Runs with LDA in CP2K 2026.2 search for the pressure that brings the band gap of AlGaBN3 (Cm) to 1.236 eV, within 0.010 eV. Runs are possible only at 0, 4, 8 and 16 GPa.

A first calculation at 0 GPa returns 1.351 eV. Already at an end of the range, the first run gave a value that is too high. That leaves settings on one side only. Next is 4 GPa, which gives 1.295 eV. The last two results, joined by a straight line, point to about 8.2 GPa. At 8 GPa, the closest setting, the value is 1.242 eV. Close enough to 1.236 eV. The search stops after three runs.